# Tuning the density of WSi2 (I4/mmm) through the biaxial strain in the (100) plane

To find the biaxial strain in the (100) plane at which WSi2 (I4/mmm) attains a density of 9.91 g/cm³, within 0.02 g/cm³, we performed a series of PBE calculations with GPAW. Since runs are possible only at -2.25, -1.5, -0.75 and 0 %, the answer is restricted to these values.

We began at -0.75 %, where the calculation yields 9.80 g/cm³. It is known that stretching a crystal usually lowers its density. As the current result was too low, this pointed to -1.5 % as the next setting, and the run there gave 9.91 g/cm³. The result is thus within the tolerance, and the search concluded after two runs in total.